We wish to identify which of 12 crystals that contain oxygen comes within 0.3 g/cm³ of a density of 3.5 g/cm³. Each candidate is calculated separately in VASP 6.6.1 with PBE.

For every candidate the mean atomic mass is already known, as listed in the following table.

| candidate | mean atomic mass (u) |
|---|---|
| ZnGa2O2 (P4/mmm) | 47.36 |
| In2Ge2O7 (C2/m) | 44.26 |
| Y2SiO (P-4m2) | 55.47 |
| Fe2PbO (P6/mmm) | 83.72 |
| BaO3 (Cmmm) | 46.33 |
| PbO (wurtzite) | 111.60 |
| InO3 (Cu3Au type) | 40.70 |
| SrAlO4 (Cmmm) | 29.77 |
| Ta2Bi2O (P-6m2) | 159.17 |
| SnBi2O5 (I4mm) | 77.08 |
| Bi3O (Fm-3m) | 160.73 |
| La2O3 (P-62m) | 65.16 |

Within crystals that contain oxygen, earlier results show that the density is mostly higher when the mean atomic mass is higher. This observation guides the choice that follows. A first calculation is made for PbO. The result is 8.3 g/cm³. Since the value is too high, the next candidate should have a lower mean atomic mass. We take SrAlO4 (29.77 u) and find 3.7 g/cm³. With this result we have found the crystal we were looking for, and no further candidates need to be examined.